The minimum direct gap across crystals of space group P3m1: looking for a given value

Among 9 crystals of space group P3m1, one with a minimum direct gap of 1.15 eV is wanted. Results within 0.03 eV count as a match. The minimum direct gap comes from PBE calculations in GPAW, done for one candidate after another.

Earlier calculations give the formation energy for every candidate. We collect them in the following table.

```
candidate	formation energy (eV/atom)
Zn5HgTe6	-0.403
BaAlGeH	-0.517
Ti3Pt3SiGe2	-0.877
Mg2ZnAsP	-0.510
ZnBeHgTe3	-0.276
Al2InSbAs2	-0.293
ScAl2BP4	-0.398
Mg2CdTe2Se	-0.839
CaGaGeH	-0.413
```

We use a trend to guide the search. For crystals of space group P3m1, earlier results link a higher formation energy to a smaller minimum direct gap in most cases.

1. First, Mg2ZnAsP is calculated. The result is 0.97 eV.
2. The last result is below the target. So I looked for a lower formation energy. BaAlGeH has a formation energy of -0.517 eV/atom and gives 1.16 eV.

The target of 1.15 eV is met within the tolerance. The search over crystals took two runs.